### The density of states near the Fermi level across crystals that contain lanthanum and the search for a desired value

The question is which of 10 crystals that contain lanthanum has a density of states near the Fermi level of 0.631 states/eV per atom, to within 0.060 states/eV per atom. The density of states near the Fermi level is calculated for one candidate at a time with GPAW 26.7.0 at the MS2 level. The geometries used here are those obtained from an earlier relaxation with PBEsol.

The candidates, together with their mean atomic mass, already known, are set out below.

| candidate | mean atomic mass (u) |
|---|---|
| LaGa2 (P6/mmm) | 92.79 |
| SrLa (CsCl type) | 113.27 |
| SrLa (WC type) | 113.27 |
| LaIr3B2 (P6/mmm) | 122.86 |
| SrLa (Cmmm) | 113.27 |
| LaScB4C4 (P4/m) | 27.51 |
| SrLa (R-3m) | 113.27 |
| LaCu2 (P6/mmm) | 88.67 |
| LaTe (rock salt) | 133.25 |
| LaCu2Si2 (I4/mmm) | 64.43 |

Which candidate to try is decided with reference to crystals that contain lanthanum, for which earlier work shows that a higher mean atomic mass is mostly accompanied by a higher density of states near the Fermi level. First in line is LaCu2Si2, with a calculated density of states near the Fermi level of 0.265 states/eV per atom. Being too low, the result points towards a higher mean atomic mass. The choice falls on LaCu2 (88.67 u), which gives 0.595 states/eV per atom. This is the crystal that was looked for, and no further candidates need be examined.